## Adjusting the pressure to reach a set density in ZrHf (WC type)

We sought the pressure at which the density of ZrHf (WC type) reaches 10.066 g/cm³ to within 0.020 g/cm³, using MACE-MPA-0 calculations in MACE. Runs are available at 0, 1.5, 3 and 4.5 GPa and at no other settings.

The first calculation, at 4.5 GPa, gave 10.135 g/cm³. The current result was too high, and given that pressure raises the density, the appropriate next setting was 3 GPa. This run returned 10.014 g/cm³. No setting met the tolerance. The target of 10.066 g/cm³ lies between the results for 3 GPa and 4.5 GPa, which are neighbouring settings, but neither result is close enough. The nearer of the two is 3 GPa, with 10.014 g/cm³, and linear interpolation between them places the target at about 3.6 GPa.